**Search over thickness of a film with (110) faces for a target mean nearest-neighbour distance in NbC (zinc blende)**

At which thickness of a film with (110) faces does the mean nearest-neighbour distance of NbC (zinc blende) come to 2.0408 Å, within 0.0003 Å? We answer this with PET-OMat-S runs in UPET. The setup allows runs at 5.1, 6.8, 8.5 and 10.2 Å and at no other settings.

First run at 10.2 Å: 2.0598 Å. The first run sits at an end of the available settings and comes out too high. That leaves settings on one side only. Next is 8.5 Å, which gives 2.0527 Å. We continue in the same direction, to 6.8 Å, since the last step falls short. Result: 2.0413 Å. The value moves toward the target but does not reach it, so we go further to 5.1 Å: 2.0406 Å. The result falls within the tolerance, and the search ends.